# Selection among films with (010) faces by ionisation energy

Target: ionisation energy = 6.753 eV ± 0.100 eV. Candidates: 13 films with (010) faces. Method: HSE06@PBE in GPAW, one candidate per run. Crystal structures were relaxed beforehand with r2SCAN.

For each candidate, the band gap is available from earlier calculations. The values are these:

| candidate | crystal structure | film | band gap (eV) |
|---|---|---|---|
| In2O3(010) | Pbcn | 5.5 Å | 2.0 |
| ZrSiGe2O8(010) | Cmmm | 9.6 Å | 3.8 |
| Al5SbAs3P(010) | Cm | 6.1 Å | 0.9 |
| MgPbS2(010) | Pmmn | 11.4 Å | 2.2 |
| Si3Ge(010) | Pmc2_1 | 6.7 Å, H-capped | 1.7 |
| GaAlAs2(010) | Cm | 6.0 Å | 1.6 |
| InAgS2(010) | Pna2_1 | 12.3 Å | 2.1 |
| HfSiO4(010) | Cmmm | 6.6 Å | 4.1 |
| Zn5HgTe6(010) | Cm | 6.5 Å | 2.2 |
| ZnCdSeS(010) | Pmc2_1 | 14.1 Å | 2.3 |
| PbSnS2(010) | Amm2 | 8.1 Å | 1.7 |
| GeSnTe2(010) | Cm | 12.9 Å | 1.0 |
| AlGa2Sb2As(010) | Imm2 | 8.6 Å | 1.3 |

The choice is guided by earlier results for films with (010) faces, in which a larger band gap was mostly accompanied by a higher ionisation energy.

The first candidate is Zn5HgTe6(010), with an ionisation energy of 5.621 eV.

The value is below the target, which calls for a larger band gap. ZrSiGe2O8(010), at 3.8 eV, gives 8.217 eV.

Too high. Next: ZnCdSeS(010), with a smaller band gap (2.3 eV). Result: 6.278 eV.

For the target of 6.753 eV, the results so far and the search rule place the band gap of the wanted crystal between 2.3 eV and 3.8 eV. None of the untried candidates falls within these bounds. The nearest value found was 6.278 eV, for ZnCdSeS(010).